We searched 13 crystals of four elements for one with a shear modulus of 15 GPa, to within 2 GPa. Candidates were calculated one after the other with PET-OMAD-S in UPET 0.3.1.

For each candidate, the volume per atom is already known from earlier calculations, as listed below.

\begin{tabular}{lrr}
\hline
candidate & structure & volume per atom (Å³) \\
\hline
Hf2SiGeS2 & P-4m2 & 16.55 \\
Ta2SbPS2 & Cm & 18.64 \\
Zr2Ta3Si2C3 & R3m & 13.94 \\
ZrTaMo2Si8 & C222 & 14.21 \\
CaMgGe2O6 & R-3 & 12.26 \\
LaNi2B2C & I4/mmm & 11.44 \\
Ba2ScVN4 & P4mm & 15.86 \\
Na2InAgP2 & P-4m2 & 21.02 \\
Rb2NaRhF6 & Fm-3m & 15.28 \\
Si2Ge3Sn2C & R3m & 21.34 \\
Sr3Ca3Au2Hg2 & Amm2 & 30.33 \\
Al2GaInSb4 & Pm & 30.25 \\
AlGa3Sb2N2 & Pmm2 & 18.39 \\
\hline
\end{tabular}

The choice is guided by earlier results for crystals of four elements: those with a larger volume per atom mostly have a lower shear modulus.

Starting with Al2GaInSb4, we obtain a shear modulus of 27 GPa.

Since the result is too high, we moved to a larger volume per atom and calculated Sr3Ca3Au2Hg2 (30.33 Å³), obtaining 14 GPa.

With this result, the crystal is identified after two runs.